## Data on crystals that contain silicon: selection by minimum direct gap

A crystal with a minimum direct gap of 2.5 eV, to within 0.1 eV, is to be found among 8 crystals that contain silicon. Each candidate is calculated in turn with LDA in VASP 6.6.1.

For each candidate, the mean nearest-neighbour distance had already been calculated. These values are collected in the table below.

| candidate | mean nearest-neighbour distance (Å) |
|---|---|
| Si3As4 (P-43m) | 2.39 |
| In2Cd3SiO8 (Cm) | 2.00 |
| SiGeSnN4 (P2_1/m) | 1.80 |
| SnSiO4 (Ima2) | 1.71 |
| Si7SnC8 (P3m1) | 1.89 |
| HfSiO4 (Cmmm) | 1.84 |
| Sc4ZrHfSi2O14 (Cm) | 1.81 |
| MgSiP2 (Pna2_1) | 2.30 |

A trend known from earlier results for crystals that contain silicon was used: a larger mean nearest-neighbour distance mostly goes with a smaller minimum direct gap. First, In2Cd3SiO8 is calculated, giving a minimum direct gap of 0.2 eV. The last value lies below the target. Moving to a smaller mean nearest-neighbour distance, SnSiO4 (1.71 Å) is calculated, and 2.5 eV is obtained. The target of 2.5 eV is matched within the tolerance by this crystal, and the search was closed after two runs.